The task was to set the thickness of a film with (100) faces so that TiMo (Cmmm) had a work function of 3.487 eV, within 0.009 eV. Calculations with r2SCAN in the unnamed plane-wave code answered it. The geometries came from an earlier relaxation with PBEsol. We could run the calculations at 4.7, 6.3, 7.8 and 9.4 Å and at no other settings.

We started at 6.3 Å. The result was 3.608 eV. The value lay above the target. One run could not tell us which way to move. At 9.4 Å, we got 3.662 eV. The result moved away from the target. A run at 4.7 Å, on the other side, gave 3.489 eV. The target was 3.487 eV, and this result fell within the tolerance. The search ended.

Here is the full record of runs, from first to last.

| thickness (Å) | work function (eV) |
|---|---|
| 6.3 | 3.608 |
| 9.4 | 3.662 |
| 4.7 | 3.489 |